To determine the biaxial strain in the (11-20) plane at which ScAl5N6 (R3) attains a volume per atom of 10.82 Å³, within 0.03 Å³, a series of LDA calculations was carried out in VASP. Only the settings 0, +1, +2 and +3 % can be examined, as the runs are restricted to these values.

The first calculation, at 0 %, gives 10.77 Å³.

It is known that stretching a crystal usually gives it more volume. As the result so far was too low, the search continued with +1 %, yielding 10.90 Å³. Between 0 % and +1 %, two adjacent settings among those available, the result passes through the target of 10.82 Å³ without either one falling within the tolerance. Of these, 0 % is closer, at 10.77 Å³, and linear interpolation suggests the target would be met at about +0.4 %.